### Selection of a crystal from films that contain vanadium by its surface energy

This search covers 13 films that contain vanadium. It looks for a surface energy of 0.452 J/m², within 0.100 J/m². Each run is a PET-MAD-S 1.6 calculation in UPET 0.3.1 for a single candidate.

Earlier calculations give the mean nearest-neighbour distance for every candidate. The table lists them.

| candidate | crystal structure | film | mean nearest-neighbour distance (Å) |
|---|---|---|---|
| V2Ga5(100) | P4/mbm | 13.3 Å | 2.57 |
| Ta2V(110) | I4/mmm | 4.5 Å | 2.52 |
| TiVCN(110) | P4/mmm | 4.1 Å | 2.01 |
| BiVO4(110) | I4_1/amd | 5.2 Å | 1.79 |
| VIr3(100) | I4/mmm | 7.6 Å | 2.57 |
| VRuO4(010) | Cmmm | 6.7 Å | 1.83 |
| VB(110) | rock salt | 10.6 Å | 2.11 |
| TiVGe2(100) | Immm | 7.1 Å | 2.55 |
| HfTi2V2N5(001) | Immm | 7.5 Å | 2.02 |
| Ta2VW3(010) | Cmmm | 6.8 Å | 2.70 |
| VC(001) | rock salt | 6.3 Å | 2.01 |
| HfNb2VC4(11-20) | R3m | 4.7 Å | 2.10 |
| V2Cd2O7(110) | C2/m | 16.6 Å | 1.80 |

The choice of candidates relies on earlier results for films that contain vanadium. There, the surface energy mostly rises with the mean nearest-neighbour distance. Those with a larger mean nearest-neighbour distance mostly have a higher surface energy.

1. Run 1: VRuO4(010). Result: 0.621 J/m².
2. The last result is too high. A crystal with a smaller mean nearest-neighbour distance is next. This is BiVO4(110), with a mean nearest-neighbour distance of 1.79 Å. It gives 0.513 J/m².

This crystal matches the target of 0.452 J/m². The search is complete after two runs.